# Biaxial strain in the (100) plane as a route to a target density in FeSe2 (Pnnm)

For FeSe2 (Pnnm), the aim is a density of 7.21 g/cm³, within 0.02 g/cm³, and the biaxial strain in the (100) plane needed for it is sought through calculations with PBEsol in VASP 6.6.1. Runs could be performed at -2.4, -1.2, 0, +1.2 and +2.4 % and at no other settings.

To begin with, a run at -1.2 % gives 7.56 g/cm³. The value so far was too high. Since stretching a crystal usually lowers its density, the next run moved to +1.2 %, which gave 7.32 g/cm³. By a linear estimate from the last two runs, the target lies at about +2.3 %. At +2.4 %, the nearest setting available, the value is 7.20 g/cm³. Since this is within the tolerance of the target value, the search was complete after three runs.